This search targets a band gap of 3.73 eV, within 0.10 eV, among 13 crystals of four elements. Each candidate is calculated separately with HSE06 in VASP 6.6.1. Prior relaxation of the structures used PBE. The mean atomic mass of each candidate is already known and listed below.

| candidate | structure | mean atomic mass (u) |
|---|---|---|
| Li2ScAlO4 | P-3m1 | 18.73 |
| LiMn2InTe4 | I-42m | 92.75 |
| ZrHfTaN3 | P-3m1 | 82.11 |
| Li2BiSbO4 | Pmma | 51.08 |
| ScFeBi2O6 | R3 | 61.48 |
| CdHgTeSe | P3m1 | 129.89 |
| LiNiClO6 | P312 | 21.90 |
| Ba3Mn4PbO12 | P-3m1 | 51.55 |
| MgZnIn4S8 | F-43m | 57.53 |
| ScGa2InN4 | Pm | 44.41 |
| MgCdTeS | R3m | 74.09 |
| Zn5CdSe3S3 | P3m1 | 64.37 |
| Mg4SnPbO8 | F-43m | 39.37 |

Earlier results for crystals of four elements show that a higher mean atomic mass mostly goes with a smaller band gap, which guides the choice of candidates.

The first candidate is CdHgTeSe, with a band gap of 0.31 eV.

This is too low, so a crystal with a lower mean atomic mass follows: Ba3Mn4PbO12, with 51.55 u. It gives 1.95 eV.

The result falls short of the target. We turn to Li2ScAlO4, whose mean atomic mass is lower at 18.73 u, and obtain 5.00 eV.

A straight line through the last two results puts the target at a mean atomic mass of about 32.40 u. Of the remaining candidates, Mg4SnPbO8 comes nearest (39.37 u) and gives 2.41 eV.

A linear estimate from the last two results places the target near a mean atomic mass of 28.85 u. The closest remaining candidate, LiNiClO6 at 21.90 u, yields 2.82 eV.

No remaining candidate has a mean atomic mass in the expected range of 18.73 u to 21.90 u, a range that follows from the results and the search rule together. The search therefore stops after five runs. The closest result is 2.82 eV, for LiNiClO6.